Among 8 films that contain nitrogen, we search for an ionisation energy of 3.5 eV, with a tolerance of 0.1 eV. The ionisation energy is calculated for one candidate after another, with PBE in VASP 6.6.1.

Below is the band gap of each candidate. These numbers are from earlier calculations.

\begin{tabular}{lrrr}
\hline
candidate & crystal structure & film & band gap (eV) \\
\hline
AlBN2(11-20) & – & 9 Å, N at the surface & 2.469 \\
Al2Ga2PN3(11-20) & P3m1 & 6.6 Å & 1.249 \\
In3AsPN(010) & Cm & 8.1 Å & 0.795 \\
Sc3GaN4(100) & I4/mmm & 4.5 Å & 1.310 \\
Ga2PN(11-20) & P3m1 & 3.6 Å & 2.278 \\
Al3B3PN5(11-20) & – & 9 Å, P at the surface & 1.734 \\
MgHfN2(110) & I-42d & 5.1 Å & 1.161 \\
Sc2AlN3(001) & C2/m & 17.7 Å & 0.652 \\
\hline
\end{tabular}

I used a trend from earlier results for films that contain nitrogen. In these, a larger band gap mostly comes with a higher ionisation energy.

For Al3B3PN5(11-20), the first candidate, we get 5.3 eV. That value is too high. We move to a smaller band gap and take Sc2AlN3(001), whose band gap is 0.652 eV. The result is 3.6 eV. This result is within the tolerance, so the search is over. This is the crystal we wanted.